We run VASP with PBEsol on ZnCr2O4 (I4_1/amd) and change the biaxial strain in the (001) plane until the volume per atom lands on 10.171 Å³, within 0.007 Å³. We can only run calculations at 0, +0.75, +1.5 and +2.25 %, so those are the settings we have to work with.

We start at 0 % and get 10.122 Å³. Right now we are too low. Here the physics helps: stretching a crystal usually gives it more volume. That points us to +1.5 %, which gives 10.224 Å³.

We take a linear estimate through the last two runs: about +0.72 %. The nearest available setting, +0.75 %, gives 10.175 Å³. The run at +0.75 % gives 10.175 Å³, and that meets the target.

This table collects the runs described above, in the order we did them.

```
strain (%)  volume per atom (Å³)
0                         10.122
1.5                       10.224
0.75                      10.175
```